Control of the pressure to set the lattice parameter a of Ni8SiGe3 (Imm2)

The target is a lattice parameter a of 3.9254 Å ± 0.0030 Å for Ni8SiGe3 (Imm2). The pressure is varied and each setting is evaluated with MACE-MPA-0 in MACE 0.3.16. Calculations are available only at the following settings: 0, 3, 6 and 12 GPa.

Starting at 0 GPa, the calculation returns 3.9955 Å. The result so far is too high. Given that pressure usually shortens the lattice parameters, 3 GPa is chosen next and yields 3.9755 Å. From a straight line through the last two runs, the target lies at about 10.5 GPa. The run at 12 GPa, the closest available setting, gives 3.9255 Å. This agrees with the target within the tolerance. The search ends after three runs.